Which share of Cd replaced by Hg sets the volume per atom of ZnCd3Se2S2 (Pmm2) to a given value

For ZnCd3Se2S2 (Pmm2), I searched for the share of Cd replaced by Hg that gives a volume per atom of 25.02 Å³ within 0.01 Å³, using Stillinger-Weber in LAMMPS. The setting can only take the values 0, 33.3, 66.7, 83.3 and 100 %.

Starting at 66.7 % gives 25.10 Å³. That is too high, and one run does not show which direction helps, so I ran 100 % as well: 25.19 Å³. The last two runs, joined by a straight line, reach the target at roughly 37 %. At 33.3 %, the nearest possible setting, the result is 25.01 Å³. This meets the target within the tolerance. Total: three runs.